Searching crystals of space group P2/m for a wanted volume per atom

Question: which of the 12 crystals of space group P2/m reaches a volume per atom of 25.0 Å³, within 0.6 Å³? It is answered by calculating one candidate at a time with vdW-DF-C09 in SIESTA.

For all candidates, the mean atomic mass is given below:

\begin{tabular}{lr}
\hline
candidate & mean atomic mass (u) \\
\hline
ScInCu2O4 & 44 \\
TaPt2SnSe8 & 110 \\
ZrSnSe4 & 88 \\
TaSnSe4 & 103 \\
ZrHf2SnS8 & 69 \\
NbInP2Br2 & 72 \\
FeNiPd2 & 82 \\
BaZrAl4Si4 & 45 \\
ZrTiSe4 & 76 \\
TaPt2SnS8 & 79 \\
TaPt2SnTe8 & 143 \\
HfPtTe4 & 147 \\
\hline
\end{tabular}

To choose the next candidate, use the trend seen earlier for crystals of space group P2/m: those with a higher mean atomic mass mostly have a larger volume per atom. For ZrHf2SnS8, the first candidate, the calculation gives 21.8 Å³. The result lies below the target, so ZrSnSe4, whose mean atomic mass is higher at 88 u, is tried. It gives 25.6 Å³. Match found. The search is complete after two runs.